## GaIn2N3 (P-3m1): the minimum direct gap as a function of the biaxial strain in the (0001) plane

The aim is to find the biaxial strain in the (0001) plane at which GaIn2N3 (P-3m1) has a minimum direct gap of 0.9 eV, to within 0.1 eV. Each run uses GLLB-SC in GPAW. The crystal structures were relaxed beforehand with PBEsol. No setting other than -2, -1, 0, +1 and +2 % is available for a run.

The search begins at 0 %, which gives 1.2 eV. This is too high, and one run does not show which direction to take. A second run at +2 % gives 0.9 eV. The search ends here, after two runs. The result is within the tolerance.